The question is which of 9 crystals of space group P6_3/mmc that contain oxygen has an elastic constant C33 of 16.3 GPa, within 4.0 GPa. We calculate the elastic constant C33 one candidate at a time with SevenNet-l3i5 in SevenNet.

The formation energy for each candidate is already known from earlier calculations:

```
candidate  formation energy (eV/atom)
Zn4AlInO7                     -1.7632
BaNbO3                        -2.6807
Mg2GaInO5                     -2.1565
LiSmO2                        -2.7426
HgBiO2                        -0.6325
GaInCu2O5                     -1.1114
Zn2Ga2O5                      -1.6293
Zn2Al2O5                      -2.2359
Cs3CuO                        -0.3539
```

The choice is guided by earlier results for crystals of space group P6_3/mmc that contain oxygen, where a higher formation energy usually came with a lower elastic constant C33. We start with Zn2Al2O5. Its elastic constant C33 is 346.0 GPa. Since the value is too high, we try Cs3CuO, which has a higher formation energy of -0.3539 eV/atom. Result: 15.0 GPa. That matches the target of 16.3 GPa, and the search ends with this crystal.